## Determination of the biaxial strain in the (001) plane at which La2AlGaO6 (C2/m) reaches a target strain normal to the plane

This search determines the biaxial strain in the (001) plane that brings the strain normal to the plane of La2AlGaO6 (C2/m) to 0.699 %, within 0.060 %. Calculations use LDA and are performed in VASP 6.6.1. Runs are available only at the following settings: -1, -0.5, +0.5 and +1 %.

The initial calculation at -0.5 % yields 0.327 %. Because a crystal that is stretched in a plane usually gets thinner across it, and the value obtained so far is too low, the search moves to -1 %. This run gives 0.664 %. This is within the tolerance, and the search ends.